Calculations with MACE-MPA-0 in MACE are used to determine the pressure at which SrZn2Sb2 (P-3m1) reaches a density of 5.504 g/cm³, allowing a deviation of 0.020 g/cm³. Calculations are available only at 0, 1, 2 and 4 GPa, so the answer can be given only in terms of these settings.

At 1 GPa, the initial run produces 5.616 g/cm³. The present value is too high. Given that pressure raises the density, the appropriate step is towards 0 GPa, and the run at that setting returned 5.491 g/cm³. Since this agrees with the target of 5.504 g/cm³ within the tolerance, no further runs are needed.